Screening crystals that contain molybdenum by their bulk modulus

Our goal is a bulk modulus of 249.9 GPa, within 7.0 GPa, and the candidates are 11 crystals that contain molybdenum. Each is calculated separately with PET-OMat-S using UPET. From earlier calculations, we know the formation energy of each candidate. The values are collected in the table below.

```
candidate      structure  formation energy (eV/atom)
Al4Ni2Ru2Mo         P3m1                       −0.07
ZrV2MoSi4           Pmm2                       −0.29
Ta2Nb2MoC5          Imm2                       −0.44
TaVMoC2              R3m                       −0.43
Ni2CuMo            P-6m2                        0.10
Co4Ru2WMo           Amm2                       −0.07
HfW2MoN4              Pm                       −0.68
TaMo2             P4/mmm                       −0.14
Ta3MoSi4              Pm                       −0.39
TiAl6Mo             C2/m                       −0.36
Ta2Nb2WMoC3N3         Cm                       −0.59
```

Among crystals that contain molybdenum, a higher formation energy has mostly gone together with a lower bulk modulus in earlier results, and the search uses this to decide which candidate to try.

1. The first candidate is Ta3MoSi4, and its bulk modulus comes out as 204.6 GPa.
2. That result is too low, so a crystal with a lower formation energy comes next: Ta2Nb2WMoC3N3, whose formation energy is −0.59 eV/atom. It gives 319.4 GPa.
3. If the last two results are joined by a straight line, the target falls at a formation energy of about −0.47 eV/atom. The nearest candidate still available is Ta2Nb2MoC5, at −0.44 eV/atom, with a result of 301.3 GPa.
4. Being above the target, the result points toward a higher formation energy, so we calculate TaVMoC2 (−0.43 eV/atom) and find 255.8 GPa.

Because this result meets the target of 249.9 GPa within the tolerance, this crystal is the one the search was after.